At what biaxial strain in the (0001) plane does the density of TaNbSe2S2 (P3m1) reach 7.2 g/cm³, within 0.1 g/cm³? We answer this with PBE+D3(BJ) calculations in GPAW 26.7.0. The settings open to us are limited to -3, -1.5, 0, +1.5 and +3 %.

At 0 % the result is 6.9 g/cm³. So far the result is too low, and stretching a crystal usually lowers its density. That points to −3 %, which gives 7.2 g/cm³. So −3 % is the answer, with 7.2 g/cm³, found in two runs.